Find, with PBEsol in VASP, the biaxial strain in the (001) plane that gives BaCaTi2O6 (P4/mmm) a volume per atom of 12.08 Å³ within 0.01 Å³. The available settings are 0, +0.5, +1 and +1.5 %, and no others.

Start at 0 %, which gives 12.00 Å³. So far the value is too low, and stretching a crystal usually gives it more volume. This points to +1 %, giving 12.16 Å³. A linear estimate puts the target at about +0.50 %, so +0.5 % is next and gives 12.08 Å³. The result is close enough to 12.08 Å³, so the search is complete after three runs.

Each run described so far appears below, first to last.

```
strain (%)  volume per atom (Å³)
0                          12.00
1                          12.16
0.5                        12.08
```